## Target band gap for SiO2 (P3_221): search over thickness of a film with (0001) faces

Goal: a band gap of 3.646 eV for SiO2 (P3_221), within 0.010 eV, by varying the thickness of a film with (0001) faces. All runs use PBEsol+D3 in GPAW. Before these calculations, each structure was relaxed with PBEsol. Runs are possible only at 5.4, 7.3, 9.1 and 10.9 Å.

Run 1 at 9.1 Å: 3.737 eV. To find the direction from a result that is too high, a second run is made at 10.9 Å, giving 3.773 eV. The direction was wrong. A run at 7.3 Å, on the other side, gives 3.648 eV. The tolerance is met, which completes the search after three runs.